We searched for the biaxial strain in the (0001) plane at which the band gap of MoSe2 (R3m) equals 0.793 eV to within 0.006 eV. All runs used PBE+D3(BJ) as implemented in GPAW 26.7.0. Calculations are available only at -3, -2, -1 and 0 %.

The first run, at 0 %, gave 0.728 eV. At the end of the range, the first run fell short of the target. This leaves only settings on one side as candidates. We therefore turn to −1 %. It gives 0.763 eV. A linear estimate from the last two runs places the target near −1.9 %. We used the nearest available setting, −2 %, and obtained 0.797 eV. This meets the tolerance. In total, the search required three runs.